A target minimum optical phonon frequency and where to find it among crystals of space group R3m

The goal is a minimum optical phonon frequency of 131.4 cm⁻¹, within 4.0 cm⁻¹, found among 13 crystals of space group R3m. The minimum optical phonon frequency of each candidate is calculated in turn with PBE+D3(BJ) in VASP 6.6.1. Here is the mean nearest-neighbour distance of each candidate, from earlier calculations.

\begin{tabular}{lr}
\hline
candidate & mean nearest-neighbour distance (Å) \\
\hline
Zn2NCl & 2.0525 \\
GaInSb2 & 2.7035 \\
SnSb2Te2Se2 & 2.9351 \\
MoS2 & 2.3987 \\
BiSbS3 & 2.7349 \\
Hg2AsI & 2.6976 \\
InSbS3 & 2.6353 \\
TaSbC2 & 2.0951 \\
BiSbTe3 & 3.0630 \\
Ga2PBr & 2.5006 \\
ScBiTe2S & 2.8449 \\
BiSbSe3 & 2.8647 \\
ScAlO3 & 1.9770 \\
\hline
\end{tabular}

Among crystals of space group R3m, a larger mean nearest-neighbour distance has mostly gone with a lower minimum optical phonon frequency in earlier results. That guides the choice here.

First up is GaInSb2, with a minimum optical phonon frequency of 32.2 cm⁻¹.

The result is too low. We move to Zn2NCl, whose mean nearest-neighbour distance is smaller at 2.0525 Å, and get 69.5 cm⁻¹.

That is too low, so next is a crystal with a smaller mean nearest-neighbour distance. This is ScAlO3, at 1.9770 Å, and it gives 129.7 cm⁻¹.

This is the crystal we were looking for, so the search stops here.